Our aim was to identify, among 13 crystals that contain aluminium, a crystal with a minimum direct gap of 0.7 eV to within 0.1 eV. Each candidate's minimum direct gap was calculated in turn with WC in GPAW. Structural relaxation had already been carried out with PBEsol before these values were calculated. The following table lists the candidates together with their mean atomic mass, known in advance.

```json
[
  {"candidate": "AlGaCu2Te4", "structure": "I-4", "mean atomic mass (u)": 91.77},
  {"candidate": "InAlSb2", "structure": "P3m1", "mean atomic mass (u)": 96.33},
  {"candidate": "AlInO3", "structure": "R32", "mean atomic mass (u)": 37.96},
  {"candidate": "Al3InO6", "structure": "R3", "mean atomic mass (u)": 29.18},
  {"candidate": "AlGaIn2N4", "structure": "P3m1", "mean atomic mass (u)": 47.80},
  {"candidate": "Al3InAs3N", "structure": "Cm", "mean atomic mass (u)": 54.32},
  {"candidate": "TaAlO4", "structure": "I-4m2", "mean atomic mass (u)": 45.32},
  {"candidate": "Lu2AlGaO6", "structure": "Cm", "mean atomic mass (u)": 54.26},
  {"candidate": "Al2InAsP2", "structure": "P3m1", "mean atomic mass (u)": 50.94},
  {"candidate": "AlGaO3", "structure": "Cm", "mean atomic mass (u)": 28.94},
  {"candidate": "Al4GaSb5", "structure": "Cm", "mean atomic mass (u)": 78.65},
  {"candidate": "AlGa2As2P", "structure": "I-4m2", "mean atomic mass (u)": 57.87},
  {"candidate": "AlGaTe3", "structure": "Cm", "mean atomic mass (u)": 95.90}
]
```

For crystals that contain aluminium, previous results indicate that the minimum direct gap tends to be smaller where the mean atomic mass is higher, and the choice of the next candidate followed this trend. The first candidate was AlInO3, whose minimum direct gap came out as 2.8 eV. Since the value lay above the target, the next candidate was Al4GaSb5, which has a higher mean atomic mass of 78.65 u, and its calculation returned 1.1 eV. From a linear estimate based on the last two results we expected the target near a mean atomic mass of 88.22 u, so we took AlGaCu2Te4, the closest remaining candidate at 91.77 u, and obtained 0.7 eV. That matches the target of 0.7 eV, and the search was complete.